## Ni2Pd (CdI2 type): the biaxial strain in the (0001) plane required for a given density

Calculations with PBEsol in VASP were used to find the biaxial strain in the (0001) plane at which Ni2Pd (CdI2 type) has a density of 10.23 g/cm³, within 0.01 g/cm³. Only -0.75, 0, +0.75 and +1.5 % are available as settings for these runs.

A first run was made at 0 % and gave 10.33 g/cm³. So far the value is too high. The next setting, +0.75 %, was picked on the side indicated by the fact that stretching a crystal usually lowers its density, and it gave 10.23 g/cm³. This agrees with the target of 10.23 g/cm³ within the tolerance. In total, two runs were made.